To find the biaxial strain in the (001) plane that brings the volume per atom of Cu3Ag3Sn2 (Pmm2) to 16.511 Å³ (within 0.020 Å³), I ran a series of r2SCAN calculations with VASP 6.6.1. The choice is limited to -2, -1, 0, +1 and +2 %, so any answer has to be one of those.

The first run, at -2 %, gives 16.395 Å³. The value so far is too low. Since stretching a crystal usually gives it more volume, the next setting to try is 0 %, and that gives 16.599 Å³. A linear estimate from the last two runs says about -0.9 %. So the next run is at -1 %, the nearest available, giving 16.500 Å³. This is within tolerance. The answer is -1 %, giving 16.500 Å³, found after three runs.